### Effective hole mass of crystals that contain gallium: screening for a target value

One candidate at a time, PBEsol calculations in SIESTA are used to find which of 12 crystals that contain gallium reaches an effective hole mass of 0.400 mₑ, to within 0.070 mₑ. Relaxation of the structures had been done with PBE in advance. For reference, the band gap of each candidate, known from previous calculations, is tabulated here.

```
candidate    structure  band gap (eV)
Al3Ga4InN8          Cm          1.774
LaYGa2O6        P4/mmm          2.941
VGaC2             P3m1          0.423
LuGaO3        P6_3/mmc          2.078
Zn2Ga2CdO6         R3m          0.416
Al2Ga3SbAs4       Imm2          0.402
AlGa4P5            I-4          1.572
Ga5As4P          I-4m2          0.390
YGa2BiO6            R3          2.721
Al2GaInP4           Cm          1.210
Ga3In4BN8           Pm          0.354
Sc4Ga3BN8           Pm          1.986
```

Among crystals that contain gallium, earlier results indicate that a larger band gap mostly goes with a larger effective hole mass. The choice of candidates was guided by this.

For Ga5As4P, taken first, the effective hole mass is found to be 0.066 mₑ.

Since the result is too low, Zn2Ga2CdO6 follows, its band gap being larger at 0.416 eV. It gives 1.057 mₑ.

To bring the value down, Al2Ga3SbAs4 is calculated (band gap 0.402 eV, smaller): 0.089 mₑ.

The search was concluded with no match found. A band gap between 0.402 eV and 0.416 eV is expected for the wanted crystal, based on the results obtained and the rule followed, and the untried candidates were checked against that range without success. Nearest result: Al2Ga3SbAs4, 0.089 mₑ.